## Screening crystals that contain chlorine for a given density

This section searches 13 crystals that contain chlorine for a density of 2.29 g/cm³ within 0.20 g/cm³, calculating one candidate after another with PBEsol+D3 in SIESTA. The following table gives the known mean atomic mass of all candidates.

\begin{tabular}{lrr}
\hline
candidate & structure & mean atomic mass (u) \\
\hline
BiSCl & Pnma & 92.16 \\
CsKAgSbCl6 & F-43m & 61.43 \\
NaCl & rock salt & 29.22 \\
MgZnCl4 & P2/m & 38.58 \\
Rb4Cl3F & Pm-3m & 58.40 \\
LaClO & P4/nmm & 63.45 \\
CdCl2 & R-3m & 61.10 \\
MgCdCl4 & P2/m & 46.42 \\
Cs2AgSbCl6 & Fm-3m & 70.81 \\
Cs3BrCl2 & P-3m1 & 91.59 \\
AgBiPCl & R3m & 95.82 \\
KCl & rock salt & 37.27 \\
La2B4BrClO8 & P1 & 35.28 \\
\hline
\end{tabular}

The choice is guided by earlier results for crystals that contain chlorine, in which a higher mean atomic mass was mostly accompanied by a higher density.

1. Run 1: MgCdCl4, 3.40 g/cm³.
2. The value is above the target, which calls for a lower mean atomic mass. NaCl, at 29.22 u, gives 2.23 g/cm³.

This is the crystal sought. The search is complete after two runs.